I want the volume per atom at which PbTe (zinc blende) has a pressure of 0.6 GPa, to within 0.2 GPa. The runs are r2SCAN calculations in the unnamed code. Runs are possible at 46.839, 48.288, 49.326, 49.737 and 51.185 Å³ only, so I have to work with those points.

At 49.737 Å³ the first run gives −0.7 GPa. A smaller volume means a higher pressure. With the current value too low, that points me to 49.326 Å³, and the run there gives −0.5 GPa.

A straight line through the last two runs reaches the target at about 47.07 Å³. The nearest available setting is 46.839 Å³, which gives 0.9 GPa. The target is bracketed by 46.839 Å³ and 49.326 Å³. Next run at 48.288 Å³: 0.0 GPa. I end the search without a match. 0.6 GPa lies between the results for 46.839 Å³ and 48.288 Å³, which are neighbours, yet both miss by more than the tolerance. 46.839 Å³ comes nearest with 0.9 GPa. Interpolating linearly between them, I would expect 0.6 GPa at about 47.32 Å³.